In this example, runs with PBEsol in Quantum ESPRESSO are made at different settings of biaxial strain in the (0001) plane until the in-plane stress of Li2Mn3CoO8 (R3m) lies within 0.3 GPa of 1.6 GPa. Calculations are available only at the following settings: -1, -0.5, +0.5 and +1 %.

We begin at -1 %, which yields -3.3 GPa.

The current value is too low, and more stretching needs more tensile stress. Accordingly, +0.5 % is chosen next. It gives 1.5 GPa. Since this value is within the tolerance, no further run is needed. In total, the search took two runs.